## Crystals that contain zinc with a desired density

The target is a density of 4.3 g/cm³ within 0.2 g/cm³. Candidates are 12 crystals that contain zinc, calculated successively with PET-OMat-S in UPET 0.3.1.

For guidance, the mean atomic mass of each candidate is listed:

<table>
<tr><th>candidate</th><th>mean atomic mass (u)</th></tr>
<tr><td>ZnReS4 (P2/m)</td><td>63.31</td></tr>
<tr><td>Zn2HgTe3 (P1)</td><td>119.02</td></tr>
<tr><td>ZnCd2Te2S (P3m1)</td><td>96.24</td></tr>
<tr><td>Li4ZnFeO4 (P-3m1)</td><td>21.30</td></tr>
<tr><td>MnZnCdTe3 (Imm2)</td><td>102.59</td></tr>
<tr><td>Zn5TeS4 (I-4m2)</td><td>58.27</td></tr>
<tr><td>ZnCu2 (I4/mmm)</td><td>64.16</td></tr>
<tr><td>ZnTe (rock salt)</td><td>96.49</td></tr>
<tr><td>ZnAl2Se4 (spinel)</td><td>62.18</td></tr>
<tr><td>Zn4CuRe3 (Im-3m)</td><td>110.46</td></tr>
<tr><td>La2Zn6Si3Pb (P-6m2)</td><td>80.13</td></tr>
<tr><td>Zn3InSe3S (P4/mmm)</td><td>72.49</td></tr>
</table>

For crystals that contain zinc, earlier results link a higher mean atomic mass mostly to a higher density. This guides the selection. The calculation begins with Zn3InSe3S and yields 5.9 g/cm³. To lower the result, the next candidate has a lower mean atomic mass: ZnAl2Se4 at 62.18 u, yielding 4.7 g/cm³. Joining the last two results by a straight line gives a mean atomic mass of about 58.74 u for the target. Zn5TeS4, with 58.27 u, is nearest and gives 4.4 g/cm³. This crystal is the one sought, and the search ends.